### Setting the band gap of ZnS (zinc blende) by varying the share of Zn replaced by Cd

Sought: the share of Zn replaced by Cd that brings the band gap of ZnS (zinc blende) to 1.707 eV, within 0.060 eV. Each run uses LDA in Quantum ESPRESSO. The choice is limited to 0, 25, 50, 75 and 100 %, since calculations are possible at these settings and at no others.

First, 75 %: the run gives 1.128 eV. Since the result is too low and a single run says nothing about direction, 25 % is tried next. The result is 1.720 eV. This is within the tolerance. The search is complete after two runs.